Using PBE in GPAW, I calculate the electron affinity of 12 films that contain aluminium one at a time until one reaches 4.32 eV within 0.04 eV. From earlier calculations I already have the band gap for every candidate:

| candidate | crystal structure | film | band gap (eV) |
|---|---|---|---|
| AlInP2(11-20) | R3m | 10.1 Å | 1.151 |
| AlAuC2N4(010) | C2/m | 7.9 Å | 2.314 |
| YAlO3(11-20) | R-3c | 10.6 Å | 4.012 |
| AlSb(110) | zinc blende | 15.4 Å | 0.611 |
| AlGa2SbAs2(11-20) | P3m1 | 8.3 Å | 0.941 |
| AlBiO3(11-20) | R3c | 10.8 Å | 2.367 |
| GaAlP2(11-20) | P3m1 | 7.7 Å | 1.790 |
| AlIn4P5(100) | Imm2 | 8.3 Å | 1.404 |
| Al3BP4(010) | Cm | 7.4 Å | 1.603 |
| AlAgO2(11-20) | R-3m | 5.8 Å | 1.469 |
| Al2GaAs3(100) | Imm2 | 6.1 Å | 0.351 |
| AlIn2As3(010) | Cc | 19.2 Å | 0.678 |

The choice follows what earlier results show for films that contain aluminium, namely that the electron affinity tends to fall as the band gap rises. I start with GaAlP2(11-20), which gives 3.94 eV. Too low, so I move to a smaller band gap and pick AlInP2(11-20) (1.151 eV). The result is 4.31 eV. That matches the target of 4.32 eV within the tolerance, and I stop after two runs.